I looked among 13 crystals of space group R3m that contain selenium for an effective hole mass of 0.158 mₑ, within 0.010 mₑ. The effective hole mass was calculated for one candidate after another, with PBE in CP2K 2026.2. The crystal structures come from an earlier relaxation with PBEsol.

The following table shows, for every candidate, the band gap known from earlier calculations.

```
candidate	band gap (eV)
Cd5Te4Se	0.4
Mg4Zn4Se3S5	1.8
Zn4CdSeS4	1.4
Zn4Cd3Se3S4	0.8
MnCdTeSe	0.6
Mg4Cd4Se3S5	1.1
Mg5SeS4	2.6
Zn5Te3Se2	0.6
Zn5SeS4	1.6
Mg4Cd3Se3S4	1.2
Mg2Zn3SeS4	1.8
Cd5SeS4	0.8
GePb4Te4Se	0.3
```

For crystals of space group R3m that contain selenium, earlier results indicate that a larger band gap mostly goes with a larger effective hole mass, and I chose the candidates with this in mind.

A first run for Cd5Te4Se gives 0.142 mₑ. Too low, so I looked for a larger band gap and took MnCdTeSe (0.6 eV). The result is 0.165 mₑ. I therefore take this crystal as the answer to the search, after two runs in total.